At which biaxial strain in the (001) plane does TiNbN2 (P4/mmm) have a density of 7.22 g/cm³, within 0.01 g/cm³? This is determined with PBEsol calculations in Quantum ESPRESSO 7.5. The available settings are limited to -2.4, -1.6, -0.8 and 0 %. No other values can be run.

The first run, at -2.4 %, gives 7.31 g/cm³. The current value is too high, and stretching a crystal usually lowers its density. The search therefore moves to -0.8 %. The result there is 7.13 g/cm³.

The last two runs, joined by a straight line, meet the target at roughly -1.60 %. The next run is at -1.6 %: 7.22 g/cm³. This is close enough to 7.22 g/cm³. The search is complete.

The table gives every run from the preceding steps, ordered as they were performed.

```json
[
  {"strain (%)": -2.4, "density (g/cm³)": 7.31},
  {"strain (%)": -0.8, "density (g/cm³)": 7.13},
  {"strain (%)": -1.6, "density (g/cm³)": 7.22}
]
```